### Pressure as a means of setting the volume per atom of Sr2CaMoO6 (Fm-3m)

Using Quantum ESPRESSO 7.5 with PBEsol, we determine the pressure at which the volume per atom of Sr2CaMoO6 (Fm-3m) comes to 13.40 Å³, allowing a tolerance of 0.04 Å³. Runs are limited to 0, 2, 4, 6 and 8 GPa, and no intermediate settings are available.

Starting at 8 GPa, we obtain 13.06 Å³. So far the value is too low. It is known that pressure lowers the volume per atom. The search therefore moves to 4 GPa, which gives 13.40 Å³. With this, the target of 13.40 Å³ is met within the tolerance, and the search stops here.